At what biaxial strain in the (0001) plane does the band gap of MgZnSeS (P3m1) reach 1.508 eV, to within 0.007 eV? This question is addressed here by calculations with PBEsol in Quantum ESPRESSO. These calculations start from structures that had already been relaxed with PBE. The set of settings at which calculations were possible is limited to -1.5, 0, +1.5 and +3 %.

At 0 %, the initial run yields 1.534 eV.

This value is too high. Since a single run does not indicate in which direction to proceed, a second calculation is made at -1.5 %, which yields 1.547 eV.

A linear estimate from the last two runs places the target near +3.0 %. The closest setting that can be used is +3 %, and there the value is 1.406 eV.

Since the results at 0 % and +3 % bracket the target, a run is made at +1.5 %, which lies between them. The value obtained is 1.503 eV.

With 1.503 eV at +1.5 %, the target of 1.508 eV is reached within the tolerance after four runs in total.